## A search over crystals that contain rubidium for a given band gap

Calculations with AM05 in SIESTA 5.4.2 are used to identify which of 11 crystals that contain rubidium has a band gap of 3.844 eV, to within 0.200 eV. They are done one candidate at a time. Earlier calculations give the mean nearest-neighbour distance for each candidate, as shown below.

```
candidate    structure  mean nearest-neighbour distance (Å)
Cs4RbCa2As3     I4/mmm                                 3.45
RbBF4             Cmcm                                 1.65
RbNaSeO4         P-3m1                                 1.97
Rb2PNO6             Pm                                 1.68
Rb2KTaNb2O9       P3m1                                 2.09
CsRb4Ca2As3     I4/mmm                                 3.39
Rb2KNb3O9         P3m1                                 2.08
Rb2HgF4         I4/mmm                                 2.37
Rb3K3Cu2O2       P-4m2                                 2.90
Rb2NiTe2          Immm                                 2.98
RbAgB2F8          Amm2                                 1.63
```

In earlier results for crystals that contain rubidium, the mean nearest-neighbour distance and the band gap mostly move in opposite directions: a larger mean nearest-neighbour distance goes with a smaller band gap. This is used to select the next candidate.

The search opens with Rb2KNb3O9. Its band gap is 2.206 eV. The result falls short of the target. The next candidate therefore has a smaller mean nearest-neighbour distance: RbAgB2F8 (1.63 Å), which gives 3.928 eV. The target is met by RbAgB2F8, which gives 3.928 eV.